Which of these 13 crystals of three elements has an effective hole mass of 1.676 mₑ, within 0.060 mₑ? The effective hole mass is calculated for one candidate at a time with LDA in CP2K. The geometries used here had been relaxed with PBEsol first. From earlier calculations, we already know the band gap of every candidate. The table lists them.

| candidate | band gap (eV) |
|---|---|
| Sc3Al2N5 (C2/m) | 0.444 |
| Al3Sb2P (Imm2) | 0.831 |
| GaPO4 (C222_1) | 4.359 |
| Mg3Zn5O8 (Cm) | 1.387 |
| Ge2SnN4 (Imma) | 0.856 |
| Al2GaP3 (P3m1) | 1.466 |
| Zr3N2O3 (Cmc2_1) | 2.729 |
| Zn6CdO7 (Imm2) | 0.332 |
| Ga5InP6 (Pmm2) | 1.208 |
| Si7SnC8 (Pm) | 1.612 |
| Sc4InN5 (Immm) | 0.482 |
| Al3In2As5 (R3m) | 0.578 |
| ZnSiN2 (P3m1) | 1.042 |

Among crystals of three elements, a larger band gap has mostly gone with a larger effective hole mass in earlier results. That guides the choice here. The first candidate is Sc3Al2N5. Its effective hole mass comes out at 0.424 mₑ. That is too low, so next is a crystal with a larger band gap. This is Si7SnC8, at 1.612 eV, and it gives 0.668 mₑ. Since the result is too low, we turn to Zr3N2O3, which has a larger band gap (2.729 eV). It gives 1.713 mₑ. This crystal meets the target, and we stop.